The question is which of 15 crystals of 5 elements has a band gap within 0.20 eV of 1.63 eV. HSEsol calculations in VASP are done for one candidate at a time. All structures used here had previously been relaxed with PBEsol.

The following table gives the known mean atomic mass of every candidate.

```
candidate	structure	mean atomic mass (u)
Li4Cd2GeSnS8	Pm	43.77
AlGaIn4Sb2As4	P3m1	91.60
Zn4Cd6Te3SeS6	P1	79.51
CsRbMnHgF6	P4_2/mmc	58.79
BaSrTiSnO6	Pmm2	48.75
KLaHfPbO6	F-43m	65.97
Ga6In6SbAs2P9	Pm	69.07
ZrSiGePbO8	P2	43.93
Al3Ga2InAs4P2	P1	58.07
Mg2ZnCdSeS3	Amm2	50.19
K2Li3TlI3Br3	Cm	76.98
NaLiTaNbO6	R3	39.98
ZrHfTiSnO8	P2	47.02
LiZnPTeSe3	P1	66.83
HfTiSn2Pb4O12	I4mm	74.23
```

Earlier results for crystals of 5 elements show that those with a higher mean atomic mass mostly have a smaller band gap. This was used to guide the choice.

The search begins with KLaHfPbO6, which gives 4.34 eV. Too high a value calls for a higher mean atomic mass. The next candidate, Zn4Cd6Te3SeS6 with 79.51 u, gives 1.69 eV. The result matches the target of 1.63 eV, so this is the crystal sought. The search took two runs.